# Finding the share of La replaced by Lu that gives LaS (rock salt) a target density of states near the Fermi level

The task was to determine at which share of La replaced by Lu LaS (rock salt) has a density of states near the Fermi level of 0.529 states/eV per atom to within 0.008 states/eV per atom. I answered it with PBEsol runs in FLEUR. In this setup, runs are possible only at 0, 25, 50, 75 and 100 %.

At 75 %, the first result was 0.438 states/eV per atom.

With the value too low and only one run done, I chose 100 % as a probe. It gave 0.378 states/eV per atom.

Wrong direction. The run at 50 %, on the other side, gave 0.483 states/eV per atom.

A straight line through the last two runs reaches the target at about 28 %. The nearest available setting is 25 %, which gave 0.514 states/eV per atom.

I continued in the same direction to 0 %, since the previous step had not gone far enough. It gave 0.534 states/eV per atom.

With 0.534 states/eV per atom at 0 %, the target of 0.529 states/eV per atom is met after five runs.